The question: at which strain along [001] under uniaxial stress does the mean nearest-neighbour distance of BaCaCl2F2 (P4mm) reach 2.582 Å, within 0.001 Å? Calculations with LDA in Quantum ESPRESSO 7.5 answer it. Only the settings -1.6, -0.8, 0, +0.8 and +1.6 % are open to us.

The starting point is 0 %. There the value is 2.594 Å. So far the value is too high. We know that stretching a crystal usually moves its atoms apart. The search therefore moves to −1.6 %. The result is 2.582 Å. The result is close enough to 2.582 Å. The search is complete after two runs.